The question is at which biaxial strain in the (10-10) plane the mean nearest-neighbour distance of CdHgS2 (R3m) reaches 2.5349 Å, within 0.0004 Å. Calculations with Stillinger-Weber in LAMMPS 22 Jul 2025 answer it. The calculations cover only the settings -0.75, 0, +0.75 and +1.5 %.

The first run, at 0 %, gives 2.5292 Å. So far the value is too low. It is known that stretching a crystal usually moves its atoms apart. The search therefore moves to +0.75 %, which gives 2.5339 Å. The value moved toward the target but did not reach it. So the next run is at +1.5 %, further along. It gives 2.5348 Å. The result is close enough to the target. The search took three runs.